# Search over biaxial strain in the (11-20) plane for a target volume per atom in CuScO2 (R-3m)

Calculations with PBEsol in VASP were run to find the biaxial strain in the (11-20) plane that brings the volume per atom of CuScO2 (R-3m) to 12.938 Å³, within 0.050 Å³. At present, runs can be set up at 0, +1.5, +3 and +4.5 % only.

With the first setting, +4.5 %, the value is 13.344 Å³. It is known that stretching a crystal usually gives it more volume. As the current value is too high, the next setting is +3 %, and it gives 13.082 Å³. A straight line through the last two runs reaches the target at about +2.2 %. The nearest available setting is +1.5 %, which gives 12.836 Å³. Here no available setting meets the tolerance. The target of 12.938 Å³ falls between the results for the adjacent settings +1.5 % and +3 %. The closest result is 12.836 Å³, from +1.5 %. On a straight line between the two, the target would lie at about +2.1 %.